### Picking a crystal by its band gap from crystals of space group P3m1 that contain oxygen

The goal is a band gap of 3.952 eV, to within 0.200 eV, among 11 crystals of space group P3m1 that contain oxygen. Candidates are calculated one after another with PBEsol in SIESTA.

Previous calculations provide the formation energy for each candidate, shown in the table.

| candidate | formation energy (eV/atom) |
|---|---|
| InCuO2 | −0.900 |
| TiSi3O8 | −2.826 |
| LaLuY2O6 | −3.642 |
| Hf2Ge3SnO9 | −2.142 |
| ZnCdO2 | −1.270 |
| HfSi3O8 | −2.791 |
| LaTiO3 | −3.021 |
| Zr2TiPb3O9 | −2.552 |
| Zn5CuO6 | −1.364 |
| ZrHfTiPb3O9 | −2.577 |
| ZrSi3O8 | −2.841 |

In earlier results for crystals of space group P3m1 that contain oxygen, formation energies and band gaps mostly move in opposite directions: a higher formation energy, a smaller band gap. The selection follows this trend.

We start with InCuO2 and obtain 0.000 eV.

Since that is too low, Zr2TiPb3O9, with a lower formation energy of −2.552 eV/atom, is next. Result: 2.711 eV.

A straight line through the last two results puts the target at a formation energy of about −3.308 eV/atom. Nearest among the rest is LaTiO3 (−3.021 eV/atom), which gives 0.000 eV.

The result for LaTiO3 moved away from the target, against the rule of thumb, so the formation energy is not all that matters. Since that is too low, LaLuY2O6, with a lower formation energy of −3.642 eV/atom, is next. Result: 3.852 eV.

This crystal is the one sought, and the search ends here.